The task here is to find the thickness of a film with (001) faces at which PtAs2 (C2/m) has a work function of 4.63 eV, allowing 0.01 eV either way. The calculations use optB88-vdW in CP2K 2026.2. The geometries were fixed in advance by a relaxation with PBEsol, and these calculations used them as they were. I can only run the calculation at the following settings: 5.5, 11, 16.6 and 22.1 Å.

I begin at 5.5 Å, which gives 4.55 eV.

At the extreme setting I started from, the result was too low. With just one direction left open, 11 Å is next, and it gives 4.63 eV. This is within the tolerance, so the search ends here.